The search covers 15 films with (100) faces, with the goal of an ionisation energy of 5.418 eV to within 0.200 eV. Candidates are calculated one by one with r2SCAN as implemented in GPAW. For each candidate, the band gap has already been calculated. These values are given in the table that follows.

```
candidate       crystal structure              film  band gap (eV)
KMgBi(100)                 P4/nmm             7.3 Å            0.7
ZnCdTe2(100)               Pmn2_1             4.5 Å            2.8
Ga2InSb3(100)               I-4m2             4.4 Å            1.0
Ga3In2Sb5(100)               Imm2             4.4 Å            1.3
AlInAsP(100)               Pmn2_1             4.1 Å            2.2
SnO2(100)                  rutile             9.7 Å            2.2
AlGa2Sb3(100)               I-4m2             6.6 Å            0.3
Al2PN(100)                  P-4m2            12.4 Å            1.0
BPS4(100)                     I-4             5.3 Å            2.7
SiGe2(100)                   C2/m  17.8 Å, H-capped            1.0
GeO2(100)                  rutile             4.4 Å            3.3
SiGe(100)                    Ama2   5.9 Å, H-capped            1.7
B3Sb2As(100)                 Imm2             7.2 Å            0.6
Pb4TeSeS2(100)               C2/m            14.1 Å            1.4
Si2Ge3Sn(100)              Pmn2_1   8.1 Å, H-capped            1.4
```

Earlier results for films with (100) faces indicate that the band gap and the ionisation energy mostly rise together. Candidates with a larger band gap are therefore expected to have a higher ionisation energy.

The first calculation is made for AlGa2Sb3(100) and yields 4.960 eV.

Because the last result is too low, the search moves to a crystal with a larger band gap, namely B3Sb2As(100) (0.6 eV). The result is 5.136 eV.

Since the result is below the target, a crystal with a larger band gap is chosen next. This is KMgBi(100), whose band gap is 0.7 eV, and its result is 3.696 eV.

With KMgBi(100), the result moves away from the target rather than toward it. The band gap is evidently not all that counts, and further candidates are needed. Because the last result is too low, the search moves to a crystal with a larger band gap, namely Pb4TeSeS2(100) (1.4 eV). The result is 5.528 eV.

That result is within the tolerance, so this is the crystal that was sought.